## Tuning the minimum direct gap of ZnCdSe2 (P3m1) by thickness of a film with (11-20) faces

Which thickness of a film with (11-20) faces gives ZnCdSe2 (P3m1) a minimum direct gap of 1.952 eV, within 0.030 eV? Runs with PBEsol in the unnamed plane-wave code settle it. The search is limited to 6.2, 8.2, 10.3 and 12.4 Å, as runs at other settings are not possible.

A run at 8.2 Å yields 1.767 eV. Too low. One point gives no direction, so the next run is at 12.4 Å, with 1.438 eV. The last step went the wrong way. The next run goes to the other side, at 6.2 Å, and gives 1.946 eV. This meets the target of 1.952 eV within the tolerance, and the search ends after three runs.